**Which thickness of a film with (110) faces gives BN (zinc blende) the wanted mean nearest-neighbour distance**

The question is at which thickness of a film with (110) faces the mean nearest-neighbour distance of BN (zinc blende) reaches 1.488 Å, within 0.002 Å. I answered it with PET-OMat-S calculations in UPET 0.3.1. Runs are restricted to the following settings: 5.1, 6.4, 7.7 and 9 Å.

Starting at 9 Å, the result is 1.524 Å. The opening run was at the limit of the settings and gave too high a value. All other settings are therefore on the same side, and 7.7 Å came next. It returned 1.514 Å. The direction was right, but the step was too small. Going further to 6.4 Å gives 1.511 Å. The change was in the right direction but fell short, so I continued to 5.1 Å, which gives 1.488 Å. That is within the tolerance, so the search stops here.